We determine the biaxial strain in the (0001) plane at which the strain normal to the plane of TiTa2NbC4 (R3m) reaches -1.375 % within 0.100 %, using PBEsol calculations in VASP. Within this study, simulations are restricted to -2, -1, +1 and +2 %.

Starting from +1 %, the result is -0.667 %. The value so far is too high. Since a crystal that is stretched in a plane usually gets thinner across it, the next run uses +2 % and gives -1.319 %. This lies within the tolerance of the target, so the search ends after two runs.